**Finding the strain along [001] under uniaxial stress that gives Al3GaO6 (Cm) a chosen effective hole mass**

Our task is to find the strain along [001] under uniaxial stress for which the effective hole mass of Al3GaO6 (Cm) comes to 3.9 mₑ, allowing a deviation of 0.1 mₑ. The calculations are done with PBEsol in VASP 6.6.1. Only a fixed set of settings is available for the runs, namely -0.8, 0, +0.8 and +1.6 %.

To start, we try 0 %, which gives 3.5 mₑ. We are below the target. To learn which way to go, we need a second run, and at +0.8 % it gives 3.3 mₑ. We stepped the wrong way. Going the other way, to −0.8 %, gives 3.9 mₑ. That is close enough to the target of 3.9 mₑ, and no further runs were needed. In total the search took three runs.